### Searching crystals that contain silicon for a target transverse speed of sound

We look for a crystal with a transverse speed of sound of 3.84 km/s, allowing 0.09 km/s, among 11 crystals that contain silicon. One candidate at a time is calculated with vdW-DF-C09 in SIESTA 5.4.2.

The following table gives the known mean atomic mass of every candidate.

\begin{tabular}{lrr}
\hline
candidate & structure & mean atomic mass (u) \\
\hline
Sr3SiO & Pm-3m & 61.39 \\
Cd2Si & antifluorite & 84.30 \\
HfPtSi & half-Heusler & 133.89 \\
Sr2SiO4 & I4/mmm & 38.19 \\
LiGaSi & half-Heusler & 34.92 \\
CaSiF6 & Fm-3m & 22.77 \\
Si2GeSn & P-4m2 & 61.88 \\
SiGe & zinc blende & 50.36 \\
CdMoSiO6 & P312 & 36.94 \\
Li2SiTe3 & Imm2 & 70.79 \\
SiSn & zinc blende & 73.40 \\
\hline
\end{tabular}

Within crystals that contain silicon, the transverse speed of sound has mostly been lower where the mean atomic mass is higher, according to earlier results. This rule, limited to crystals that contain silicon, steers the choice of candidates. The first calculation, for Sr3SiO, gives a transverse speed of sound of 3.27 km/s. That is too low, so the next candidate has a lower mean atomic mass: Sr2SiO4, with 38.19 u. It gives 4.06 km/s. The last two points, on a straight line, reach the target at a mean atomic mass near 44.65 u. The nearest candidate still untried is SiGe (50.36 u), which gives 3.82 km/s. This crystal is the one that was looked for, so the search ends here.